**Locating a desired minimum direct gap among crystals of three elements**

Among 12 crystals of three elements, one with a minimum direct gap of 0.454 eV, within 0.100 eV, was searched for by calculating candidates one by one with PBE in the unnamed plane-wave code.

For each candidate, the table below lists the volume per atom from earlier calculations.

```
candidate        volume per atom (Å³)
Ge2CO6 (C222)                   13.41
Pb4SeS3 (R-3m)                  27.82
Si5SnC6 (P3m1)                  11.42
NaBiO2 (C2/c)                   16.14
Ga2HgTe4 (I-4)                  33.68
Ga2InP3 (P3m1)                  22.69
InB3O6 (C2)                     12.45
MgSnO2 (Imma)                   18.05
CdZnS2 (R3m)                    23.00
ZrTiO4 (P2_1)                   10.97
SrSnO3 (Cmcm)                   13.70
Sc3BN4 (Cmc2_1)                 11.59
```

Guided by earlier results for crystals of three elements, candidates were chosen on the basis that a larger volume per atom mostly goes with a smaller minimum direct gap among them. We began with MgSnO2, whose minimum direct gap comes out as 2.046 eV. Being too high, the value calls for a larger volume per atom. For Pb4SeS3, with 27.82 Å³, the result is 0.472 eV. This crystal is therefore the one sought, and the search ended after two runs.